This search covered 12 crystals that contain sodium and sought a minimum direct gap of 1.35 eV, within 0.20 eV. Each candidate was calculated individually with SCAN using VASP. Structural relaxation had been performed beforehand with r2SCAN. Each candidate is listed below together with its known mean atomic mass.

| candidate | structure | mean atomic mass (u) |
|---|---|---|
| Na3YCl6 | R-3 | 37.06 |
| NaLiH2S2 | Pm | 16.01 |
| NaLiTe2 | P6_3/mmc | 71.28 |
| Cs5NaSe3 | P-62m | 102.72 |
| Rb5NaSe3 | P-62m | 76.36 |
| Na2MoO4 | spinel | 29.42 |
| K5NaSe3 | P-62m | 50.60 |
| Na3Ag3As2 | R-3m | 67.80 |
| NaLaHf2O6 | P4/mmm | 61.49 |
| NaIO4 | I4_1/a | 35.65 |
| NaAgH2S2 | Pm | 32.83 |
| Na3YCl6 | Fm-3m | 37.06 |

The selection relied on a trend observed earlier for crystals that contain sodium: where the mean atomic mass was higher, the minimum direct gap was mostly smaller. For NaLiH2S2, calculated first, the minimum direct gap came out as 3.81 eV. Since the value exceeded the target, the next candidate was chosen with a higher mean atomic mass. The calculation for K5NaSe3 (50.60 u) yielded 1.58 eV. A linear estimate from the last two results indicated a mean atomic mass of about 54.17 u. The nearest remaining candidate, NaLaHf2O6 (61.49 u), yielded 4.33 eV. The result for NaLaHf2O6 moved away from the target, contrary to the rule of thumb, so the mean atomic mass did not determine the outcome alone. The search continued. To lower the result, we selected Cs5NaSe3, whose mean atomic mass of 102.72 u was higher, and obtained 1.53 eV. This value fell within the tolerance, so the crystal was accepted and the search was concluded.